# Finding the biaxial strain in its plane that gives Bi2Te2Se (single layer) a chosen mean nearest-neighbour distance

Our task is to find the biaxial strain in its plane for which the mean nearest-neighbour distance of Bi2Te2Se (single layer) comes to 3.041 Å, allowing a deviation of 0.001 Å. The calculations are done with PBEsol in GPAW 26.7.0. Keep in mind that the search is limited to the settings 0, +0.8, +1.6 and +2.4 %, because runs can only be carried out at these.

To start, we try 0 %, which gives 3.034 Å.
The result so far is too low. Since stretching a crystal usually moves its atoms apart, the next setting should lie on the side that corrects this, so we ran +0.8 %, which gave 3.040 Å.
This meets the target within the tolerance, and the search stops here. All together, two runs were made.